Which of 9 crystals that contain calcium attains an electronic permittivity of 2.916, within a tolerance of 0.050? Candidates are calculated in turn, at the PBE+D3(BJ) level in Quantum ESPRESSO.

For each candidate the minimum direct gap has been computed before, and the results are set out here.

| candidate | structure | minimum direct gap (eV) |
|---|---|---|
| CaZnCl4 | P2/m | 3.808 |
| Ca2BrCl3 | P3m1 | 5.282 |
| CaBr2 | rutile | 4.436 |
| CaH2O2 | P-3m1 | 4.315 |
| Ca2H2BrCl | P4mm | 3.983 |
| CaI2 | P6_3mc | 4.135 |
| CaBr2 | Pnnm | 4.541 |
| CaF2 | fluorite | 7.530 |
| CaBr2 | CdI2 type | 4.657 |

The choice is guided by earlier results for crystals that contain calcium, in which the electronic permittivity is mostly lower where the minimum direct gap is larger. The first candidate is CaF2, whose electronic permittivity comes out at 2.271. Being too low, the result points towards a smaller minimum direct gap. The choice falls on Ca2BrCl3 (5.282 eV), which gives 2.905. This is the crystal that was looked for, and no further candidates need be examined.